At which strain along [010] under uniaxial stress does ZnCd3Se2S2 (Pm) have a transverse strain of -0.51 %, within 0.05 %? We answer this question with PET-MAD-S 1.6 calculations in UPET. Our runs are limited to the settings -1.5, -0.75, +0.75 and +1.5 %.

We start at -1.5 % and obtain 0.47 %.
So far the result is too high. We know that a crystal that is stretched in one direction usually shrinks across it. This points to +0.75 %, which yields -0.27 %.
From a linear estimate based on the last two runs, we expect the target near +1.48 %. We run at +1.5 %, the closest available setting, and obtain -0.52 %.
The search stops here, with three runs in total, because this value matches -0.51 % closely enough.

To keep track of the steps, the table below sets out every run in the order in which it happens.

```
strain (%)  transverse strain (%)
-1.5                         0.47
0.75                        -0.27
1.5                         -0.52
```